### Selecting crystals that contain indium by mean nearest-neighbour distance

The mean nearest-neighbour distance of 11 crystals that contain indium is calculated one by one with PBEsol in the unnamed plane-wave code until one comes to 1.9951 Å within 0.0200 Å. For every candidate the mean atomic mass is available beforehand:

\begin{tabular}{lrr}
\hline
candidate & structure & mean atomic mass (u) \\
\hline
ScAlIn2O6 & P-6m2 & 39.8 \\
BaInIO2 & Cmcm & 82.2 \\
Ga3InP4 & Pm-3m & 56.0 \\
AlGa2In3AsN5 & P3m1 & 54.7 \\
InBP2 & P-4m2 & 46.9 \\
NbInO4 & I-4m2 & 45.3 \\
AlIn3N4 & Cm & 53.4 \\
AlIn2BN4 & I-4 & 40.4 \\
In2AgBiSe2 & I-4m2 & 117.4 \\
Sr2InSbS6 & Pmm2 & 60.4 \\
Ga2InSb2As & P3m1 & 95.5 \\
\hline
\end{tabular}

Among crystals that contain indium, a higher mean atomic mass has mostly gone with a larger mean nearest-neighbour distance in earlier results. The choice of the next candidate relies on this, within crystals that contain indium only. InBP2 comes first and gives 2.1657 Å. The next candidate, ScAlIn2O6, has a lower mean atomic mass of 39.8 u and gives 2.0011 Å. The search stops here, since this crystal meets the target. Total: two runs.